Among 13 cadmium-doped crystals that contain oxygen, a crystal with a change in volume per atom of -1.0 % (tolerance 0.2 %) was sought. Each candidate was calculated in turn with PET-MAD-S 1.6 in UPET 0.3.1.

The table below records the distance to the site's neighbours of each candidate, as obtained in earlier calculations.

| candidate | crystal structure | defect | mean distance to neighbours (Å) |
|---|---|---|---|
| SrTiO3 | cubic perovskite | Cd-doped, cell of 40 atoms | 2.742 |
| GaInBi2O6 | R3 | Cd-doped, cell of 30 atoms | 2.186 |
| LiCuO | I4/mmm | Cd-doped, cell of 36 atoms | 2.679 |
| NaNbO3 | R3c | Cd-doped, cell of 40 atoms | 2.414 |
| Ti4O5 | I4/m | Cd-doped, cell of 36 atoms | 2.232 |
| Na3InO2 | Pmmm | Cd-doped, cell of 24 atoms | 2.010 |
| NaCNO | R3m | Cd-doped, cell of 32 atoms | 2.352 |
| CaSeO4 | I4_1/a | Cd-doped, cell of 24 atoms | 2.445 |
| Ba2ZrHfO6 | P4/mmm | Cd-doped, cell of 40 atoms | 2.902 |
| LiTa2AgO6 | R3 | Cd-doped, cell of 40 atoms | 2.227 |
| Ba2AlSbO6 | Fm-3m | Cd-doped, cell of 40 atoms | 2.144 |
| KNaLi6Pb2O8 | P1 | Cd-doped, cell of 36 atoms | 2.171 |
| MgZnO2 | Cm | Cd-doped, cell of 24 atoms | 2.161 |

For cadmium-doped crystals that contain oxygen, earlier results indicated that the change in volume per atom was mostly smaller where the distance to the site's neighbours was larger. The search made use of this.

The first candidate was Cd-doped NaNbO3, with a change in volume per atom of -0.2 %.

With the result too high, the search moved to a larger distance to the site's neighbours: Cd-doped CaSeO4 (2.445 Å), which gave -1.0 %.

The result met the target of -1.0 % within the tolerance, so this was the crystal being sought.